# Reaching a target volume per atom in Si2GeP4 (P2_1/m) through the biaxial strain in the (100) plane

The question is at which biaxial strain in the (100) plane the volume per atom of Si2GeP4 (P2_1/m) reaches 22.405 Å³, within 0.040 Å³. I answered it with PBEsol calculations in GPAW. Calculations can only be done at -2.4, -1.2, 0, +1.2 and +2.4 %.

The first run is at +1.2 % and gives 22.162 Å³. So far the value is too low. The next setting follows from the fact that stretching a crystal usually gives it more volume, which points to +2.4 %. Its result is 22.424 Å³. The value is acceptably close to 22.405 Å³, so no further runs are needed.